Calculations with LDA in VASP show at which strain along [001] under uniaxial stress the volume per atom of Sb4Te3S3 (C2/m) comes to 27.220 Å³, within 0.020 Å³. We can compute results at -1.6, -0.8, 0, +0.8 and +1.6 %, and at no other setting.

The first run, at 0 %, gives 27.023 Å³. The current result is too low. Because stretching a crystal usually gives it more volume, the search turned to +1.6 %, which gave 27.265 Å³. The results at 0 % and +1.6 % lie on either side of the target. The next setting, +0.8 %, lies between them. It gives 27.142 Å³. Between the neighbouring settings +0.8 % and +1.6 %, the result passes the target of 27.220 Å³. Neither result is within the tolerance. The closest value is 27.265 Å³, from +1.6 %. A straight line between the two points meets the target at about +1.31 %.